I ran PBE in VASP to find the share of Li replaced by Pb at which Li3Sb (Fm-3m) reaches a lattice parameter a of 6.8818 Å. The tolerance was 0.0200 Å. The runs are limited to 0, 4.17, 8.33 and 16.67 %.

At 4.17 %, the first result is 6.6491 Å.
That is too low. One run doesn't show which way to go, so I made a second one at 8.33 %. It gives 6.7396 Å.
A linear estimate through the last two runs points to about 14.9 %. 16.67 % is the nearest setting available, and it gives 6.8868 Å.
That is within the tolerance, so the search stops here.